The aim here is to find the pressure that gives CoNi2S4 (spinel) a mean nearest-neighbour distance of 2.105 Å within 0.003 Å. All calculations were done with r2SCAN in the unnamed plane-wave code. Only 0, 4, 8 and 12 GPa can be used as settings.

The first run, at 0 GPa, gives 2.162 Å.

At this point the result was too high. It is known that pressure usually brings the atoms closer together, so the next run used 8 GPa and gave 2.123 Å.

A straight line through the last two runs reaches the target at about 11.7 GPa. The nearest available setting is 12 GPa, which gives 2.106 Å.

This is within the tolerance of the target, so I stopped the search here.